**Exercise: tuning the mean nearest-neighbour distance of ZrTiInN (P-6m2) through the biaxial strain in the (0001) plane**

Our target is a mean nearest-neighbour distance of 2.387 Å for ZrTiInN (P-6m2), with a tolerance of 0.001 Å. The quantity to vary is the biaxial strain in the (0001) plane. Calculations are done with PBE in VASP. The allowed settings are -2.25, -1.5, -0.75 and 0 %, and no others.

A first calculation at 0 % yields 2.397 Å. The value so far is too high. We know that stretching a crystal usually moves its atoms apart. This tells us which side to search. The next setting is -0.75 %, and it gives 2.392 Å.

The linear estimate is -1.50 %. Of the available settings, -1.5 % is nearest. It yields 2.386 Å. The result agrees with the target 2.387 Å within the tolerance. We stop after three runs.